**The effective hole mass across crystals that contain yttrium and the search for a chosen value**

Calculations with r2SCAN in VASP 6.6.1 are used to search 11 crystals that contain yttrium for one whose effective hole mass comes to 0.58 mₑ, allowing a deviation of 0.05 mₑ, with one candidate calculated at a time. Earlier calculations have already provided the minimum direct gap for every candidate, and these values are collected below.

| candidate | minimum direct gap (eV) |
|---|---|
| Y6ScInN8 (P2/m) | 0.9 |
| Y2Sc5AlN8 (C222) | 0.6 |
| YSc2GaN4 (P4/mmm) | 0.7 |
| Y2Ge2O7 (Fd-3m) | 4.2 |
| Y3Sc2BN6 (P3m1) | 1.3 |
| YScN2 (C2/m) | 1.0 |
| Y2Br3N (Ibam) | 3.5 |
| LaYAl2O6 (P-3m1) | 4.4 |
| YAl4N5 (I4/mmm) | 1.2 |
| YScAl2N4 (P4/mmm) | 0.9 |
| YScB2S6 (R-3) | 2.4 |

For crystals that contain yttrium, earlier results indicate that a larger minimum direct gap mostly comes with a larger effective hole mass. This relation is used to direct the search.

The first candidate is Y2Ge2O7, and its effective hole mass is calculated to be 1.59 mₑ. With the value too high, the next choice is Y3Sc2BN6, which has a smaller minimum direct gap of 1.3 eV and gives 0.40 mₑ. With the value too low, the next choice is YScB2S6, which has a larger minimum direct gap of 2.4 eV and gives 0.65 mₑ. Across the three runs carried out, no crystal met the requirement. The guiding rule and the values already obtained indicate that the desired minimum direct gap should lie between 1.3 eV and 2.4 eV, and because none of the untried candidates falls inside these bounds, the search was brought to an end. The nearest value was found for YScB2S6, namely 0.65 mₑ.